**A search over the strain along [1-100] under uniaxial stress for a wanted density of Hf2InC (P6_3/mmc)**

At which strain along [1-100] under uniaxial stress does the density of Hf2InC (P6_3/mmc) reach 11.741 g/cm³, within 0.010 g/cm³? This is answered by calculations with PBEsol in VASP. Within this protocol, a run can be made at each of -3, -2, -1 and 0 %, and at no setting outside this list.

A first calculation at 0 % returns 11.678 g/cm³.

The present result is too low, and stretching a crystal usually lowers its density. This points to -2 % as the next setting. There the value comes out at 11.818 g/cm³.

Assuming a straight-line dependence through the last two runs, the target would be met at about -0.9 %. At -1 %, the nearest available setting, the result is 11.747 g/cm³.

That is within the tolerance, and no further run is needed.